The search seeks, among 12 crystals of space group P-43m, one with a longitudinal speed of sound of 4.091 km/s to within 0.300 km/s, calculating each candidate in turn with PET-OMAD-S in UPET. The table lists the known mean atomic mass of every candidate.

\begin{tabular}{lr}
\hline
candidate & mean atomic mass (u) \\
\hline
ZnHg3Se4 & 122.88 \\
AlB3N4 & 14.43 \\
Zn4TeSe3 & 78.25 \\
InB3P4 & 33.89 \\
Ga4PN3 & 43.99 \\
GaB3P4 & 28.26 \\
Zn4Se3O & 64.30 \\
Ga4SbAs3 & 78.18 \\
CuAg3I4 & 111.84 \\
AlB3P4 & 22.91 \\
Mg3ZnS4 & 33.32 \\
Y3ScNi4Bi4 & 115.20 \\
\hline
\end{tabular}

Earlier results for crystals of space group P-43m show that those with a higher mean atomic mass mostly have a lower longitudinal speed of sound, which guides the choice of candidates.

AlB3N4 is taken first and gives 13.292 km/s. Too high, so the search turns to a higher mean atomic mass, choosing ZnHg3Se4 (122.88 u), which gives 3.183 km/s. The last two results, joined by a straight line, point to a mean atomic mass near 113.14 u. Among those left, CuAg3I4 at 111.84 u is closest, and it gives 2.808 km/s. CuAg3I4 moves the result away from the target, so more than mean atomic mass matters. Since the value is too low, Zn4TeSe3 follows, with its lower mean atomic mass of 78.25 u. The result is 4.148 km/s. This crystal is therefore the one sought, and the search ends.